Matching a target minimum direct gap within crystals of space group I-42d

Which of 15 crystals of space group I-42d has a minimum direct gap of 2.77 eV, within 0.10 eV? Runs with LDA in VASP test one candidate at a time. For each candidate, earlier calculations provide the mean nearest-neighbour distance. These values are listed below.

| candidate | mean nearest-neighbour distance (Å) |
|---|---|
| ZnGeP2 | 2.321 |
| CuBSe2 | 2.136 |
| MgSiAs2 | 2.410 |
| Hf2GeN4 | 1.922 |
| AgPN2 | 1.808 |
| BePbN2 | 1.879 |
| TiCdN2 | 1.988 |
| ZnSnP2 | 2.381 |
| MgTiN2 | 1.950 |
| GeS2 | 2.219 |
| CaGeH2O4 | 1.425 |
| ZrSi2N4 | 1.781 |
| B2CS | 1.710 |
| CaSiN2 | 1.908 |
| BeGeN2 | 1.783 |

Guide for the search: in earlier results for crystals of space group I-42d, the minimum direct gap is mostly smaller where the mean nearest-neighbour distance is larger.

The search starts with Hf2GeN4. Result: 1.45 eV.

The result is too low. Next is a crystal with a smaller mean nearest-neighbour distance: ZrSi2N4, with 1.781 Å. It gives 3.25 eV.

A linear estimate places the target near a mean nearest-neighbour distance of 1.819 Å. The next candidate is AgPN2 (1.808 Å), the closest of those remaining, with a result of 2.79 eV.

The result is within the tolerance. This crystal is the answer. The search took three runs.